**Matching a required band gap within a set of crystals of space group P-3m1**

This record covers a search among 9 crystals of space group P-3m1 for a band gap of 1.38 eV within 0.10 eV. The band gap of each candidate was calculated individually, using HSE06@PBE in GPAW. Before these calculations, all structures were relaxed with rev-vdW-DF2.

The mean atomic mass was known for each candidate in advance:

| candidate | mean atomic mass (u) |
|---|---|
| CdBi4Te7 | 153.46 |
| Ge2As2Te5 | 103.68 |
| CdGe2Cl6 | 52.26 |
| CdGe2Br6 | 81.90 |
| CdGe2I6 | 113.23 |
| HfSnS4 | 70.91 |
| Mo2TeS3 | 69.28 |
| Mg3H4O5 | 13.08 |
| W2Te3Se | 138.24 |

Earlier results for crystals of space group P-3m1 showed that those with a higher mean atomic mass mostly had a smaller band gap. This trend was used to choose the next candidate.

1. The first candidate was Mg3H4O5, with a band gap of 5.67 eV.
2. To bring the value down, a higher mean atomic mass was needed. CdGe2I6, at 113.23 u, was calculated and returned 2.52 eV.
3. By linear estimate, the target corresponded to a mean atomic mass of about 149.47 u. CdBi4Te7 was the closest remaining match at 153.46 u and gave 0.64 eV.
4. A linear estimate from the last two results placed the target near a mean atomic mass of 137.62 u. The closest remaining candidate, W2Te3Se at 138.24 u, returned 0.97 eV.

The search was closed after four runs with no crystal found. The guiding rule and the results placed the required mean atomic mass between 113.23 u and 138.24 u. No remaining candidate had a mean atomic mass in that interval. The nearest value recorded was 0.97 eV, for W2Te3Se.